**A crystal with a set defect formation energy among point defects in crystals that contain nitrogen**

14 point defects in crystals that contain nitrogen are candidates. Target defect formation energy: 2.52 eV, within 0.40 eV. Each is calculated in turn with PBE in the unnamed code. The maximum shift of a host atom of each candidate is known from earlier calculations.

```
candidate	crystal structure	defect	max. shift of a host atom (Å)
Y2ScInN4	I4/mmm	Y interstitial, cell of 33 atoms	0.9
HfTiCrN3	Imm2	Cr vacancy, cell of 29 atoms	0.1
Nb2CN	Pmm2	H interstitial, cell of 33 atoms	0.0
YSc5In2N8	R3m	Sc-on-In antisite (site 2 of 2), cell of 48 atoms	0.1
Zr3TiN2	Amm2	N interstitial, cell of 25 atoms	0.2
Sc2GaN3	P3m1	Ga vacancy (site 1 of 2), cell of 35 atoms	0.6
Al3AsN2	Imm2	As-on-Al antisite (4-fold site), cell of 30 atoms	0.3
ScIn2N3	Cmc2_1	N vacancy (site 1 of 3), cell of 23 atoms	0.1
GaInN2	Cm	N vacancy (site 6 of 6), cell of 35 atoms	0.3
HfWCN	P3m1	C-on-N antisite, cell of 36 atoms	0.0
TiTaN2	P-3m1	Ti-on-Ta antisite, cell of 36 atoms	0.1
ZrHf5N6	P-62m	Hf vacancy (site 2 of 2), cell of 35 atoms	0.1
Ta6C2N	P312	N interstitial, cell of 28 atoms	0.1
GaInAsN	R3m	In vacancy, cell of 27 atoms	0.4
```

For point defects in crystals that contain nitrogen, earlier results link a larger maximum shift of a host atom mostly to a higher defect formation energy, which guides the next choice.

1. First candidate: the Cr vacancy in HfTiCrN3, defect formation energy −0.04 eV.
2. The value lies below the target, and a candidate with a larger maximum shift of a host atom is taken: the As-on-Al antisite in Al3AsN2 (0.3 Å), which gives 2.51 eV.

It is within tolerance, so this is the crystal sought.